The task is to find the strain along [001] under uniaxial stress at which the volume per atom of Hf2Si2SeS (P4mm) reaches 17.631 Å³, within 0.007 Å³. Calculations with PBE in GPAW answer this. Calculations are available only at 0, +0.5, +1 and +1.5 %.

A first calculation at +1 % yields 17.726 Å³. A result that is too high calls for a change of setting. The change is chosen because stretching a crystal usually gives it more volume. +0.5 % is taken next. It yields 17.683 Å³.

A linear estimate from the last two runs puts the target near -0.10 %. The closest setting that can be used is 0 %. The run there gives 17.631 Å³. The result matches the target of 17.631 Å³ within the tolerance. No further run is needed.